The shear strain between [1-100] and [0001] at which SiO2 (P3_221) reaches a given minimum direct gap

This part of the data set asks at which shear strain between [1-100] and [0001] the minimum direct gap of SiO2 (P3_221) reaches 6.66 eV, within 0.01 eV. The answer comes from calculations with EV93 in VASP. Structural relaxation was done beforehand with HSE06, and the values here were calculated on those structures. The data set contains runs for 0, +2.25, +4.5 and +6.75 %, and for no other settings.

A first run is made at 0 %. It gives 6.73 eV. The first run used a setting at one end of the available range, and its value came out too high. Only settings on one side of it remain, so the next run uses +2.25 %. It gives 6.70 eV.

A linear estimate from the last two runs gives about +5.2 %. The next run is therefore at +4.5 %, the nearest available setting, and the result is 6.66 eV. This is within the tolerance, and the search ends after three runs.

All runs from this section appear in the table that follows, listed in the order they were made.

```
strain (%)  minimum direct gap (eV)
0                              6.73
2.25                           6.70
4.5                            6.66
```